Here the question is which of 10 crystals of space group P4mm gives a formation energy of -1.253 eV/atom. A deviation of 0.070 eV/atom is allowed. The formation energy is calculated candidate by candidate, using r2SCAN+rVV10 in VASP 6.6.1.

The volume per atom of every candidate is known from earlier calculations. Here they are.

\begin{tabular}{lr}
\hline
candidate & volume per atom (Å³) \\
\hline
LiNbSe3 & 29.04 \\
LiNbS3 & 25.22 \\
MgZn2Sn3O6 & 16.72 \\
Ba2ZrTiO6 & 13.83 \\
LiGaO2 & 12.91 \\
ScFeO3 & 11.91 \\
LiNbO3 & 12.77 \\
BiFeO3 & 12.94 \\
SnPbBr2O2 & 20.39 \\
GeSnBr2O2 & 18.09 \\
\hline
\end{tabular}

The choice is guided by earlier results. In crystals of space group P4mm, the volume per atom and the formation energy mostly rise together. A larger volume per atom points to a higher formation energy.

First comes LiNbS3. Its result is -1.002 eV/atom.

This lies above the target. A smaller volume per atom should help. SnPbBr2O2 is taken next, with a volume per atom of 20.39 Å³. The result is -1.219 eV/atom.

This crystal meets the target of -1.253 eV/atom. The search is complete.